Finding the pressure that gives WMo3Se2S6 (Cm) a chosen mean nearest-neighbour distance

This search uses r2SCAN+D3(BJ) in VASP 6.6.1 to find the pressure at which WMo3Se2S6 (Cm) reaches a mean nearest-neighbour distance of 2.4015 Å within 0.0009 Å. Runs were not possible at arbitrary settings. We could use 0, 2, 4 and 6 GPa and no others.

At 0 GPa, the starting point, the calculation yields 2.4196 Å.
The result so far is too high. Since pressure usually brings the atoms closer together, the next setting should lie on the side that corrects this, so we ran 4 GPa, which gave 2.4069 Å.
Assuming the result changes linearly through the last two runs, the target lies at about 5.7 GPa. Using the nearest possible setting, 6 GPa, we obtain 2.4012 Å.
The value is within the tolerance, which completes the search after three runs.